At which biaxial strain in the (010) plane does the density of HfTi3O8 (C222) reach 5.03 g/cm³, within 0.01 g/cm³? I ran PBEsol calculations in GPAW to find out. Calculations were possible at 0, +1.5, +3 and +4.5 %, and at no other settings.

At 0 % the result is 5.17 g/cm³. The value so far is too high. Since stretching a crystal usually lowers its density, the next run goes to +3 %, which gives 5.07 g/cm³. The last two runs, joined by a straight line, hit the target at roughly +4.2 %. +4.5 % is the nearest setting I can use, and it gives 5.01 g/cm³. No setting hits the target. +3 % and +4.5 % are neighbours and their results bracket 5.03 g/cm³, yet both fall outside the tolerance. Best of the two is +4.5 % at 5.01 g/cm³. Interpolating linearly, the target would be reached near +4.0 %.